### Tuning the volume per atom of SrSnO3 (Imma) by biaxial strain in the (001) plane

I look for the biaxial strain in the (001) plane that gives SrSnO3 (Imma) a volume per atom of 12.59 Å³, within 0.04 Å³. Method: rigid-ion Morse, run in LAMMPS 22 Jul 2025. The available settings are -4.5, -3, -1.5 and 0 %, and nothing in between.

First run, at 0 %: 13.38 Å³. I need to correct a value that is too high. Given that stretching a crystal usually gives it more volume, the setting to try is −3 %. It yields 12.85 Å³.

Drawing a straight line through the last two results, I expect the target at about −4.5 %. At −4.5 %, the nearest setting, the result is 12.58 Å³. −4.5 % meets the target with 12.58 Å³. I needed three runs.